A band gap of 1.127 eV, within 0.100 eV, is sought among 11 films that contain aluminium. For this purpose, the candidates are calculated individually with VASP 6.6.1 at the r2SCAN level. Values of mean nearest-neighbour distance from earlier calculations are given below for all candidates.

| candidate | crystal structure | film | mean nearest-neighbour distance (Å) |
|---|---|---|---|
| Al2Ru(110) | I4/mmm | 13.4 Å | 2.5505 |
| AlNiCu(110) | I4mm | 4.1 Å | 2.4034 |
| Ga3AlAs4(11-20) | P3m1 | 6.0 Å | 2.4306 |
| AlInO3(11-20) | R3m | 9.7 Å | 1.8919 |
| SrAl4(100) | I4/mmm | 6.6 Å | 2.8161 |
| Li5AlO4(010) | Pmmn | 6.4 Å | 1.8087 |
| TaAlO4(100) | C2/m | 17.4 Å | 1.8606 |
| Al4RuMo(100) | Cmmm | 9.0 Å | 2.6005 |
| Al3As2P(100) | I-4m2 | 10.0 Å | 2.3906 |
| AlIn2SbAs2(100) | Imm2 | 8.5 Å | 2.5761 |
| Al3CuPt(11-20) | P3m1 | 4.2 Å | 2.5008 |

In earlier results for films that contain aluminium, the mean nearest-neighbour distance and the band gap mostly change in opposite directions. This relation, limited to films that contain aluminium, served as a guide in the search. Starting with Al3CuPt(11-20), a value of 0.000 eV is obtained. With the result below the target, Al3As2P(100) is selected next for its smaller mean nearest-neighbour distance of 2.3906 Å. This yields 1.188 eV. As this value lies within the tolerance of the target, the search among the crystals was concluded with this candidate.